Using VASP and PBE, the density of states near the Fermi level is calculated for candidates from a set of 13 films that contain niobium, one at a time, until a value within 0.030 states/eV per atom of 1.212 states/eV per atom is found. For each candidate, the mean nearest-neighbour distance from earlier calculations is as follows.

| candidate | crystal structure | film | mean nearest-neighbour distance (Å) |
|---|---|---|---|
| TaNb3N4(11-20) | P-6m2 | 7.4 Å | 2.10 |
| ScNb(11-20) | WC type | 9.2 Å | 2.78 |
| Nb2Se3(010) | P2_1/m | 3.4 Å | 2.52 |
| Nb2Mo3(100) | C2/m | 6.5 Å | 2.63 |
| NbCrP(001) | Pnma | 3.7 Å | 2.40 |
| NbC(0001) | P6_3/mmc | 6.7 Å | 2.12 |
| TiNb2CN2(10-10) | P-3m1 | 10.7 Å | 2.06 |
| TaNbC(11-20) | P3m1 | 6.3 Å | 2.12 |
| TiNbC2(10-10) | R-3m | 5.4 Å | 2.02 |
| Ti2NbCu3(11-20) | – | 8 Å, Nb at the surface | 2.52 |
| Nb2C(11-20) | CdI2 type | 7.8 Å | 2.12 |
| Nb2Zn3Cd3(111) | – | 9 Å, Cd at the surface | 2.68 |
| TaNbN(100) | P4/nmm | 4.7 Å | 2.08 |

Selection rule, valid for films that contain niobium: a larger mean nearest-neighbour distance mostly indicates a higher density of states near the Fermi level, according to earlier results.

The search begins with Nb2C(11-20), which gives 0.639 states/eV per atom. To raise the result, Nb2Mo3(100) is chosen, whose mean nearest-neighbour distance is larger (2.63 Å). Its value is 1.206 states/eV per atom. This crystal meets the criterion, which concludes the search.